We screened 12 films that contain tin for an ionisation energy of 4.806 eV, within 0.060 eV, by calculating one candidate at a time with r2SCAN+rVV10 in VASP. All calculations used structures previously relaxed with PBEsol.

The band gap of each candidate, known from earlier calculations, is listed below.

| candidate | crystal structure | film | band gap (eV) |
|---|---|---|---|
| Ge2SnSe2S(11-20) | P3m1 | 4.0 Å | 1.29 |
| SiSn(100) | Ama2 | 8.4 Å, H-capped | 1.24 |
| SnPbTeS(11-20) | R3m | 6.5 Å | 0.44 |
| Mg3Zn5Sn2O10(11-20) | – | 8 Å, Sn at the surface | 2.16 |
| Ge3Sn(11-20) | R3m | 8.3 Å, H-capped | 1.03 |
| ZnSnSb2(110) | I-42d | 8.9 Å | 0.16 |
| SnPb4Se5(100) | I4/mmm | 8.6 Å | 0.97 |
| GeSnTeSe(11-20) | R3m | 8.4 Å | 0.73 |
| BaSnS2(010) | – | 12 Å, Ba at the surface | 2.11 |
| SnSiO4(100) | P-42_1m | 8.9 Å | 2.52 |
| Sn4PbSe5(110) | I4/mmm | 9.0 Å | 0.33 |
| SnPbTe2(110) | – | 10 Å, Sn at the surface | 0.29 |

For films that contain tin, earlier results indicated that the ionisation energy was mostly higher when the band gap was larger. The choice of candidates followed this trend.

The calculation for Ge3Sn(11-20), the first candidate, yielded 4.614 eV.

Since the value fell short of the target, the next candidate was chosen with a larger band gap. The calculation for Ge2SnSe2S(11-20) (1.29 eV) yielded 5.083 eV.

A straight line through the last two results placed the target at a band gap of about 1.14 eV. Of the remaining candidates, SiSn(100) came closest, with 1.24 eV, and gave 4.765 eV.

This crystal was accordingly the one sought, and no further candidates were examined after three runs.